This search covers 12 crystals that contain magnesium. The target Young's modulus is 326 GPa, within 10 GPa. Candidates are calculated one after the other with LDA in VASP 6.6.1. For each candidate, earlier calculations provide the formation energy. These values are listed below.

```
candidate     structure  formation energy (eV/atom)
Na2MgZn        P6_3/mmc                       0.095
Mg2SiGeN4            Pc                      -1.210
MgO           rock salt                      -3.135
MgZn2O3            P3m1                      -2.136
CaMgFeH6          F-43m                      -0.616
MgZn2Se3           P3m1                      -0.839
Mg2AsI             P3m1                      -0.710
LiMgN      half-Heusler                      -0.918
CaMg4O5            Immm                      -3.109
Mg2Ge      antifluorite                      -0.314
MgZn2CdO4          Pmm2                      -1.890
MgZnGe2O6            R3                      -2.264
```

For crystals that contain magnesium, earlier results link formation energy and Young's modulus. A higher formation energy mostly comes with a lower Young's modulus. The choice below follows this.

1. MgZn2CdO4 is calculated first. The Young's modulus is 95 GPa.
2. Below the target. Next candidate: MgO, with a lower formation energy of -3.135 eV/atom. Result: 326 GPa.

The result is within the tolerance. This crystal is the answer. The search took two runs.